The target is a mean nearest-neighbour distance of 2.4224 Å ± 0.0300 Å. Among 8 crystals of space group C2/m, candidates are calculated one by one using r2SCAN (VASP 6.6.1).

Prior values of mean atomic mass for every candidate are given in the table below.

```
candidate   mean atomic mass (u)
KHgS                          91
KCO2                          21
TiAl6Ni                       34
HfTi5W2C8                     55
AlGa2Cu3O6                    38
TaNbAl6                       54
Ti2CN                         30
Hg4SeS3                      122
```

Candidates are ordered using a trend found earlier for crystals of space group C2/m, in which a higher mean atomic mass mostly goes with a larger mean nearest-neighbour distance.

For KCO2, the first candidate, the calculated mean nearest-neighbour distance is 1.6302 Å. The last value lies below the target. Moving to a higher mean atomic mass, KHgS (91 u) is calculated, and 2.8476 Å is obtained. From a linear fit to the last two results, the target corresponds to a mean atomic mass near 67 u. HfTi5W2C8, at 55 u, is calculated next: 2.1706 Å. The search ends without a match. Based on the results so far and the rule guiding the search, the sought crystal should have a mean atomic mass between 55 u and 91 u, but none of the untried candidates falls in this range. The closest result is that of HfTi5W2C8, with 2.1706 Å.